The Young's modulus of ScAl2GaN4 (P-42m) should come to 187.37 GPa, within 0.70 GPa. Calculations in Quantum ESPRESSO with PBEsol show at which biaxial strain in the (001) plane this happens. Runs are possible only at 0, +1.2, +2.4 and +3.6 %.

The first run, at +2.4 %, gives 195.00 GPa. That is too high. One run does not show which way to go, so a second run follows at 0 %. It gives 201.68 GPa. The last step went the wrong way, so the next run lies on the other side, at +3.6 %. It gives 187.46 GPa. With this result inside the tolerance, the search ends. It takes three runs in all.